I search for the biaxial strain in the (010) plane that gives LaZn2 (Imma) a mean nearest-neighbour distance of 2.7392 Å, within 0.0020 Å. The runs use PBEsol in Quantum ESPRESSO. I can run the calculations at -1.5, -0.75, 0, +0.75 and +1.5 % and at no other settings.

My first run is at 0 %. It gives 2.7545 Å.

At this point the result is too high, and stretching a crystal usually moves its atoms apart. That points to −1.5 %, and the run there gives 2.7397 Å.

This meets the target 2.7392 Å within the tolerance, so no further runs are needed.